Target: a density of 6.66 g/cm³ within 0.01 g/cm³ for SrLi2Ta2O7 (I4/mmm). Variable: strain along [001] under uniaxial stress. Calculations: PBE, CP2K. Only the settings -1.5, 0, +1.5 and +3 % are available for calculation.

At +3 %, the first run gives 6.45 g/cm³. It is known that stretching a crystal usually lowers its density. With the value too low, the search moves to +1.5 %, which gives 6.52 g/cm³.

The linear estimate is about -1.5 %, and the nearest setting available is -1.5 %. It gives 6.66 g/cm³. This is close enough to the target, and the search ends here after three runs.

The following table gives every run above, in chronological order.

```
strain (%),density (g/cm³)
3,6.45
1.5,6.52
-1.5,6.66
```